Which of 12 crystals that contain iron had a net spin moment per atom of 0.47 μB, to within 0.06 μB, was determined by calculating one candidate at a time with LDA in VASP 6.6.1. The crystal structures had been relaxed beforehand with PBE. Earlier calculations had already given the density of states near the Fermi level of every candidate. These values were as follows.

```
candidate          DOS within 0.2 eV of the Fermi level (states/eV per atom)
Fe2CoPd (I4/mmm)                                                        1.01
FeCoB2 (I-4m2)                                                          0.61
FeNi3 (Pmmn)                                                            0.94
Fe2CoNi (P4/mmm)                                                        1.34
FePtB (Fmmm)                                                            0.76
Fe3Ni3Si2 (Pmmm)                                                        0.76
MnCr2Fe (P4/mmm)                                                        1.51
Mn2FeSiC (P4/mmm)                                                       0.91
MnFe2 (CdI2 type)                                                       1.45
Fe2CoNi (Imm2)                                                          1.23
Fe5Ni3 (Im-3m)                                                          1.58
FeGe (P2_13)                                                            0.95
```

The choice of candidates followed earlier results for crystals that contain iron, in which a higher density of states near the Fermi level mostly came with a larger net spin moment per atom.

The search started with MnFe2, for which the result was 1.61 μB.

The value lay above the target. Mn2FeSiC, with a lower density of states near the Fermi level of 0.91 states/eV per atom, was calculated next and gave 0.37 μB.

Following a straight line through the two latest results, the target lay at a density of states near the Fermi level of about 0.95 states/eV per atom. FeGe, at 0.95 states/eV per atom, was the nearest of those left and gave 0.50 μB.

With this result, the crystal that had been sought was found after three runs.